Using MACE-MPA-0 in MACE 0.3.16, we calculate the shear modulus of 10 crystals with the cubic perovskite structure one at a time until one reaches 30 GPa, within 4 GPa. Earlier calculations provide the formation energy for each of the candidates, which we collect in the table below.

```
candidate,formation energy (eV/atom)
SrHfO3,-3.52
CdPbO3,-0.60
BaTiSe3,-1.42
SrGeO3,-2.35
BaPbO3,-1.83
CsPbBr3,-1.46
LuGaO3,-2.48
KTaO3,-2.82
CaGeO3,-2.33
GeSiO3,-1.82
```

To decide which candidate to try, we rely on earlier results for crystals with the cubic perovskite structure, in which those with a higher formation energy mostly have a lower shear modulus. We start with SrHfO3 and obtain a shear modulus of 99 GPa. The value is too high. A higher formation energy should help, so we take CaGeO3, whose formation energy is −2.33 eV/atom, and obtain 116 GPa. The result for CaGeO3 moved away from the target, against the rule of thumb, so the formation energy is not all that counts. The search continues nonetheless. Since the result is above the target, we turn to a crystal with a higher formation energy, namely CdPbO3 (−0.60 eV/atom). It gives 31 GPa. The search is thus finished after three runs, since this crystal is the one we set out to find.